Tuning the minimum direct gap of GeSiC2 (I-42d) by thickness of a hydrogen-capped film with (110) faces

The minimum direct gap of GeSiC2 (I-42d) is to reach 2.987 eV, within 0.030 eV, by a suitable choice of thickness of a hydrogen-capped film with (110) faces. Calculations with HSE06@PBE in GPAW 26.7.0 find it. Structures: relaxed with PBE before the calculations reported here. Runs are possible only at 6.4, 7.9, 9.5 and 11.1 Å.

We begin at 7.9 Å and obtain 3.246 eV. The value is above the target, but one point gives no direction. A second run at 6.4 Å gives 3.510 eV.

That went the wrong way, so the next setting is 9.5 Å, across from the earlier runs. It yields 3.089 eV. Still short of the target in the right direction, we move further to 11.1 Å. It yields 2.972 eV. This is within the tolerance, and the search stops here, after four runs.